The runs below search for the strain along [001] under uniaxial stress that gives NiSe (P4_2/mmc) a volume per atom of 17.902 Å³, allowing 0.008 Å³ either way. They were done with PBEsol in SIESTA. Calculations exist at -3, -1.5, 0, +1.5 and +3 %. Settings in between were not run.

The search starts at 0 %, where the result is 18.000 Å³. This is too high. With one run it is not yet clear which way to go, so a second run is made at +1.5 %. It gives 17.952 Å³. A linear estimate from the last two runs gives about +3.1 %. The next run is therefore at +3 %, the nearest available setting, and the result is 17.905 Å³. This meets the target of 17.902 Å³ within the tolerance. The search took three runs in total.

The runs described above are summarised in the table below, in the order in which they were performed.

| strain (%) | volume per atom (Å³) |
|---|---|
| 0 | 18.000 |
| 1.5 | 17.952 |
| 3 | 17.905 |